**Finding the biaxial strain in the (001) plane that gives Ni3Mo (Pmmn) a chosen volume per atom**

The question is this. At what biaxial strain in the (001) plane does the volume per atom of Ni3Mo (Pmmn) reach 11.52 Å³, within 0.02 Å³? We answer it with HSE06 calculations in the unnamed plane-wave code. Runs are only possible at 0, +0.8, +1.6 and +2.4 %.

We start at 0 %. The result is 11.43 Å³. The current value is too low. It is known that stretching a crystal usually gives it more volume. This points towards +0.8 %, which gives 11.53 Å³.

This is within the tolerance, so the search ends. If the runs are interpolated, exactly 11.52 Å³ falls at about +0.720 %.